Using PBEsol in Quantum ESPRESSO, we search for the pressure at which the volume per atom of BaSrRu2O6 (Imm2) comes to 11.765 Å³, allowing a deviation of 0.050 Å³. We can run the calculation only at 0, 5, 10 and 20 GPa.

At 0 GPa, the starting point, the calculation yields 12.333 Å³.

So far the value is too high. Given that pressure lowers the volume per atom, the search turns to 5 GPa, where the calculation yields 12.022 Å³.

A straight line through the last two runs reaches the target at about 9.1 GPa. The nearest available setting is 10 GPa, and it gives 11.746 Å³.

Here the result reaches the target of 11.765 Å³ within the tolerance, and the search ends.

The runs discussed so far are summarised in the following table, in chronological order.

| pressure (GPa) | volume per atom (Å³) |
|---|---|
| 0 | 12.333 |
| 5 | 12.022 |
| 10 | 11.746 |